Searching among crystals of two elements for a particular elastic constant C33

Using AM05 in SIESTA 5.4.2, I searched 11 crystals of two elements for an elastic constant C33 of 1006.29 GPa, within 30.00 GPa, one calculation at a time. Here is the mean nearest-neighbour distance of each candidate, as found in earlier calculations.

| candidate | mean nearest-neighbour distance (Å) |
|---|---|
| Si3Sn (P-4m2) | 2.4445 |
| NbN (I4_1md) | 2.2071 |
| CdSe (wurtzite) | 2.6612 |
| ZrO2 (P4_2/nmc) | 2.0789 |
| GaN (wurtzite) | 1.9532 |
| NbP (WC type) | 2.5234 |
| CdS (wurtzite) | 2.5422 |
| WN2 (P6_3/mmc) | 1.6351 |
| NbAs (I4_1md) | 2.6087 |
| TaN (WC type) | 2.2151 |
| NbN (WC type) | 2.2177 |

For crystals of two elements, earlier results show a clear tendency: a larger mean nearest-neighbour distance mostly comes with a lower elastic constant C33. I let this guide the choice.

The search opens with Si3Sn, whose elastic constant C33 turns out to be 120.66 GPa.

Since the value is too low, I chose GaN, with a mean nearest-neighbour distance of 1.9532 Å, which is smaller. The result is 369.63 GPa.

The value is too low, so the next candidate has a smaller mean nearest-neighbour distance: WN2, at 1.6351 Å, giving 1011.00 GPa.

With this, the search is over: this crystal is the one I was after.